At which biaxial strain in the (110) plane the strain normal to the plane of SrNbO3 (cubic perovskite) comes to -1.070 %, within 0.100 %, is settled here by calculations with PBE in VASP 6.6.1. Only the settings -1.5, -0.75, +0.75 and +1.5 % were available for the runs.

Starting at +0.75 %, the calculation gives -0.661 %.

It is known that a crystal that is stretched in a plane usually gets thinner across it. With the present value too high, the next run therefore uses +1.5 %, which yields -1.304 %. Neither of the adjacent settings +0.75 % and +1.5 % meets the tolerance, although the target of -1.070 % lies between their results. The closest result belongs to +1.5 %, with -1.304 %. A linear estimate between the two puts the crossing at roughly +1.23 %.